The aim is the biaxial strain in the (0001) plane that brings the elastic constant C13 of AlBAsN (R3m) to 54.8 GPa within 1.0 GPa. The calculations use PBEsol in Quantum ESPRESSO 7.5. Calculations are available only at -3, -2, -1 and 0 %.

Starting at -2 %, we obtain 70.6 GPa. Since the result exceeds the target and the direction of change is not yet known, a second run follows at -1 %, yielding 56.7 GPa. Since the last step approached the target without reaching it, we go further, to 0 %, and obtain 51.5 GPa. Although 54.8 GPa falls between the results for the adjacent settings -1 % and 0 %, neither lies within the tolerance. The closest result is 56.7 GPa, from -1 %. A linear estimate between the two places the target at about -0.6 %.